Search over 9 crystals of space group P-1 for a density of 2.238 g/cm³ within 0.040 g/cm³. Method: HSE06+D3 in VASP, one candidate per run.

The table gives the known mean atomic mass for every candidate.

| candidate | mean atomic mass (u) |
|---|---|
| H2C9S2I2N2 | 26.8 |
| HgH14C14N2Cl2O | 14.6 |
| PH2SeC8F3 | 17.7 |
| ZnH14C14N2Cl2O | 10.7 |
| H15C14SO | 7.5 |
| H2SeC10O2F4 | 16.3 |
| BiSbS4 | 76.5 |
| PbH22C16Br6N2F2 | 19.7 |
| CdH14C14N2Cl2O | 12.0 |

The choice is guided by earlier results for crystals of space group P-1: a higher mean atomic mass mostly means a higher density.

The first candidate is ZnH14C14N2Cl2O, with a density of 1.633 g/cm³. Too low, hence PbH22C16Br6N2F2, with mean atomic mass 19.7 u, which is higher. It gives 2.558 g/cm³. Linear estimate from the last two results: mean atomic mass about 16.6 u. Closest remaining: H2SeC10O2F4 at 16.3 u, result 2.191 g/cm³. Below the target, so a higher mean atomic mass is needed: PH2SeC8F3, at 17.7 u, gives 2.225 g/cm³. The result meets 2.238 g/cm³ within the tolerance, and this crystal is the one looked for.